Calculations with PBE0@PBE in GPAW 26.7.0, carried out for one candidate at a time, are used to find which of 12 single layers has an electron affinity of 3.36 eV within 0.07 eV. All structures had been relaxed with PBE+D3(BJ) prior to the calculations reported here.

From earlier calculations, the candidates have the following values of band gap.

```
candidate   band gap (eV)
SiGe5P6             3.017
CdCl2               6.027
Bi2Te2S             2.139
HfSe2               1.978
BiSbTeSe2           1.992
TeI                 2.207
MgPb3I8             4.082
ZrHfSeS3            2.394
Sb2Te3              1.838
LiBiBr2Cl2          4.598
AuBr                3.631
P2S3                3.948
```

Earlier results for single layers show that those with a larger band gap mostly have a smaller electron affinity. This trend guides the choice of candidates.

The search begins with MgPb3I8, whose electron affinity comes out as 2.95 eV. As the result falls short of the target, the next candidate has a smaller band gap. This is SiGe5P6, at 3.017 eV, which gives 3.32 eV. This crystal thus meets the target of 3.36 eV within the tolerance and ends the search after two runs.